Which strain along [0001] under uniaxial stress brings the density of LiTaO3 (R3c) to 7.210 g/cm³, give or take 0.005 g/cm³? The answer comes from PET-OMat-S calculations in UPET. No values are stored for settings other than -1.6, -0.8, 0, +0.8 and +1.6 %.

The first run, at -0.8 %, gives 7.257 g/cm³. It is known that stretching a crystal usually lowers its density. With the current value too high, the next setting is 0 %, and it gives 7.236 g/cm³. The last two runs, joined by a straight line, point to about +0.99 %. The nearest setting available is +0.8 %, and it gives 7.210 g/cm³. This is within the tolerance, so the search ends here.